# A target band gap among crystals of space group Cc

This exercise looks for a band gap of 5.38 eV, within 0.10 eV, among 9 crystals of space group Cc. Candidates are run one after the other with LDA in VASP 6.6.1. Before the calculations, each structure was relaxed using PBE. Below, the candidates are listed with their known mean atomic mass.

```
candidate  mean atomic mass (u)
SiGeN2O                   28.95
ZrTiN2O                   36.62
SiO2                      20.03
SiGeO4                    27.45
ZrSiN2O                   32.66
Ga2Se3                    75.27
Si2CSO                    23.25
Ge2CSO                    41.07
Ge2SiN4                   32.77
```

For crystals of space group Cc, earlier results link a higher mean atomic mass to a smaller band gap in most cases. The choice of candidates follows this rule. Starting with SiGeN2O, we get 3.56 eV. Since the value is below the target, the next choice is SiO2, whose mean atomic mass is lower at 20.03 u. The result is 5.35 eV. The search ends with this crystal, which meets the target after two runs.